**Finding a crystal with a chosen transverse speed of sound among crystals that contain aluminium**

This search goes through 8 crystals that contain aluminium to find one with a transverse speed of sound of 6.1 km/s within 0.1 km/s. The calculations use PBEsol in VASP 6.6.1, one crystal at a time. To guide the choice, the table below gives the known mean atomic mass of every candidate.

| candidate | mean atomic mass (u) |
|---|---|
| Al3RhIr2 (P4/mmm) | 94.72 |
| AlB3P4 (P-4m2) | 22.91 |
| Al2In2BiAs3 (Amm2) | 89.67 |
| Zn2AlAuTe4 (I-42m) | 108.14 |
| Y2ScAlN4 (P2/m) | 38.22 |
| ZnAlGaSiAs4 (I-4) | 61.23 |
| LuAlO3 (R3m) | 49.99 |
| ZrHf3Al2C2 (P3m1) | 88.09 |

The choice of candidates is guided by earlier results for crystals that contain aluminium, in which a higher mean atomic mass mostly came with a lower transverse speed of sound.

Starting with Zn2AlAuTe4, we obtain a transverse speed of sound of 1.9 km/s.

This is too low, so a crystal with a lower mean atomic mass is next: AlB3P4, whose mean atomic mass is 22.91 u. It gives 6.1 km/s.

The search is complete after two runs, with this crystal as the result.